Finding the strain along [010] under uniaxial stress at which SnSeS (C2/m) reaches a given transverse strain

We wish to determine the strain along [010] under uniaxial stress for which SnSeS (C2/m) has a transverse strain of -0.67 %, allowing a tolerance of 0.06 %. Each trial is a calculation with PET-OMat-S+D3(BJ), carried out in UPET 0.3.1. Calculations are available only at the following settings: -2, -1, +1 and +2 %.

A first calculation at +1 % gives a value of -0.32 %.

As the value found so far is too high and a crystal that is stretched in one direction usually shrinks across it, the search continues with +2 %. The result at this setting is -0.70 %.

This agrees with the target within the tolerance, and the search concludes.

An interpolation between the runs places the exact value -0.67 % at roughly +1.92 %.